The task is to determine the thickness of a film with (001) faces at which the minimum direct gap of NaBr (rock salt) reaches 4.210 eV, within 0.007 eV. This is addressed by calculations with PBE in VASP 6.6.1. Only the following settings can be evaluated: 6, 9.1, 12.1 and 15.1 Å.

The first run, at 15.1 Å, gives 4.162 eV. With the first run at the limit of the range giving too low a value, the remaining settings all lie on one side of it. Of these, 9.1 Å is taken next. The result is 4.207 eV. The result is close enough to the target, and the search stops after two runs.